At which pressure does LiBSe2 (Cm) attain a density of 3.789 g/cm³ (tolerance 0.080 g/cm³)? This is addressed with PBEsol calculations performed in GPAW 26.7.0. Calculations are available only at the following settings: 0, 5, 10, 15 and 20 GPa.

The first run, at 15 GPa, gives 5.056 g/cm³.

It is known that pressure raises the density. As the value so far is too high, the search moves to 10 GPa, which gives 4.756 g/cm³.

The last step moved toward the target but not far enough. The next run, at 5 GPa, gives 4.385 g/cm³.

The linear estimate is -3.0 GPa. The nearest setting, 0 GPa, is calculated next and gives 3.801 g/cm³.

This meets the target of 3.789 g/cm³ within tolerance, and the search stops.